Target: a maximum atomic spin moment of 1.41 μB, within 0.20 μB, among 13 crystals of space group I4/mmm that contain oxygen. Candidates are computed one by one using r2SCAN in VASP.

The table lists the mean nearest-neighbour distance of each candidate, taken from earlier calculations.

```
candidate      mean nearest-neighbour distance (Å)
Sm2TeO2                                      2.548
VPb2O4                                       2.123
Ba2MnCu2Se2O2                                2.436
Ga2NiO4                                      1.814
Ce2CuO4                                      2.194
Y2NiO4                                       2.032
Sr2CrO4                                      2.093
Nd2CuO4                                      2.166
Ca3Ru2O7                                     2.064
Eu4As2O                                      2.669
Ba2GaFeO4F2                                  2.159
Nd2NiO4                                      2.146
Sr3Mn2O7                                     2.074
```

Following earlier results for crystals of space group I4/mmm that contain oxygen, in which a larger mean nearest-neighbour distance mostly came with a larger maximum atomic spin moment, the choice is made accordingly.

Starting with Nd2NiO4, the maximum atomic spin moment comes out as 2.57 μB. Too high. Next is Y2NiO4, with the smaller mean nearest-neighbour distance of 2.032 Å, giving 1.64 μB. Above the target, hence Ga2NiO4 next, whose mean nearest-neighbour distance of 1.814 Å is smaller. Result: 1.41 μB. The target, 1.41 μB, is met within tolerance, so the search ends with this crystal after three runs.